The band gap of crystals that contain oxygen and the search for a target value

We look among 15 crystals that contain oxygen for a band gap of 3.663 eV within 0.200 eV, calculating one candidate after another with vdW-DF-cx in Quantum ESPRESSO. The crystal structures were relaxed beforehand with PBEsol.

Known mean atomic mass of each candidate:

| candidate | structure | mean atomic mass (u) |
|---|---|---|
| GaBO3 | R-3c | 25.7 |
| NbO2 | rutile | 41.6 |
| WO2 | Pa-3 | 71.9 |
| W3MoO12 | I4mm | 52.5 |
| TaO2 | rutile | 71.0 |
| MgTiO3 | R-3c | 24.0 |
| AlAsO4 | P3_121 | 27.7 |
| HfTiO4 | Pc | 48.4 |
| Zr2HfTiO8 | P-1 | 44.7 |
| Mg2ZnO3 | I4/mmm | 27.0 |
| Bi2SeO2 | I4/mmm | 105.8 |
| MgZnO2 | R-3m | 30.4 |
| SiO2 | I-42d | 20.0 |
| Li2TaNbO6 | R3 | 38.4 |
| Au2O3 | Fdd2 | 88.4 |

For crystals that contain oxygen, earlier results link a higher mean atomic mass mostly to a smaller band gap. The next candidate is picked accordingly.

TaO2 comes first and yields 0.000 eV. The result is too low. SiO2, with the lower mean atomic mass of 20.0 u, follows and gives 5.835 eV. By a straight line through the last two results, the target lies at a mean atomic mass of about 39.0 u, so Li2TaNbO6 (38.4 u) is next: 3.524 eV. This is the crystal sought. The search took three runs.